# Finding the pressure that sets the lattice parameter c of GeBiSbS4 (I-4m2)

At which pressure does the lattice parameter c of GeBiSbS4 (I-4m2) reach 10.5510 Å, within 0.0200 Å? Calculations with LDA in CP2K answer this. The available settings are 0, 2, 4, 6 and 8 GPa, and no others.

The first run is at 0 GPa. It gives 10.6776 Å.

At this point the value is too high. The next setting follows from a known fact: pressure usually shortens the lattice parameters. So we take 4 GPa. This gives 10.4537 Å.

From the last two runs, a straight line puts the target at about 2.3 GPa. The nearest setting is 2 GPa. There we get 10.5590 Å.

This is within the tolerance. The search ends.